To find a longitudinal speed of sound of 4.38 km/s within 0.10 km/s among 13 crystals of three elements, candidates are calculated one at a time with PBEsol in Quantum ESPRESSO.

From earlier calculations, the candidates have the following mean nearest-neighbour distances.

```
candidate,structure,mean nearest-neighbour distance (Å)
RbMnF3,cubic perovskite,2.2776
KTlO2,R-3m,2.4163
CuPtMo6,Pm-3,2.4949
Sr2TeS,P4/mmm,3.1616
YSc3Ag4,Im-3m,2.9752
TiTa2Ru3,P4/mmm,2.6776
MgCd2F6,P-3m1,2.2048
Zn4TeS3,P3m1,2.3485
SiGe2C,P-4m2,2.1408
TaAlC2,R-3m,2.1725
NaAlGe,half-Heusler,2.7309
GaIn2P3,I-4m2,2.4581
K8Se3S,Pm-3m,3.2239
```

Previous results for crystals of three elements link a larger mean nearest-neighbour distance mostly to a lower longitudinal speed of sound, and the choice is based on this. First, Sr2TeS is calculated, giving 4.20 km/s. The value falls short of the target, so YSc3Ag4, with a smaller mean nearest-neighbour distance of 2.9752 Å, comes next and gives 4.41 km/s. The search therefore ends here, with this crystal as the one sought.